### Screening crystals of space group R3 for a target transverse speed of sound

We seek a crystal with a transverse speed of sound of 2.24 km/s, within 0.05 km/s, among 11 crystals of space group R3. Each candidate is calculated in turn with CHGNet 0.3.0, using the chgnet package.

Previous calculations have determined the mean nearest-neighbour distance of all candidates. The table gives these results.

```
candidate   mean nearest-neighbour distance (Å)
LaScRuBiO6                                2.140
AgSn2SbO6                                 2.075
ScFe3O6                                   2.005
Sc2FeRuO6                                 2.043
Ti2FeRuO6                                 1.957
ScFeBi2O6                                 2.098
MgTi2NiO6                                 1.915
Ti2CdNiO6                                 1.947
LaScAlBiO6                                2.044
BaZrFe2O6                                 2.075
Cr3NiO6                                   1.984
```

Among crystals of space group R3, a larger mean nearest-neighbour distance mostly goes with a smaller value of the transverse speed of sound, according to earlier results. The search uses this relation.

The first candidate is Cr3NiO6. Its transverse speed of sound comes out as 3.27 km/s. Too high a value calls for a larger mean nearest-neighbour distance. The candidate ScFeBi2O6, with 2.098 Å, is calculated next and gives 2.25 km/s. This crystal is therefore the one sought, and the search ends.